This study addressed the pressure required for a lattice parameter a of 4.832 Å in Sr3SiSe (P3m1), within 0.007 Å. The lattice parameter a was calculated with PBE using the unnamed code. Only the settings 0, 1, 2 and 4 GPa were available for the calculations.

A first calculation was performed at 1 GPa and yielded 4.926 Å.
It is known that pressure usually shortens the lattice parameters. As the current value was too high, 2 GPa was tried next and yielded 4.890 Å.
A straight line through the last two runs reached the target at about 3.6 GPa. The nearest available setting, 4 GPa, gave 4.828 Å.
The result was accordingly accepted as matching the target of 4.832 Å, and the search was stopped.